We look for the shear strain between [11-20] and [1-100] that brings the band gap of AlGa2P3 (P3m1) to 1.643 eV within 0.010 eV, using PBE in Quantum ESPRESSO. The set of possible settings consists of 0, +1.2, +2.4 and +3.6 % and nothing in between.

The search begins at +3.6 %, which gives 1.405 eV.

We start at the end of the available settings, and the value comes out too low. The remaining settings all lie on one side, so we take +1.2 % next and find 1.578 eV.

Through the last two results, a straight line hits the target near +0.3 %. At 0 %, the nearest setting we can use, we get 1.643 eV.

That is close enough to the target 1.643 eV, and the search ends. It takes three runs in total.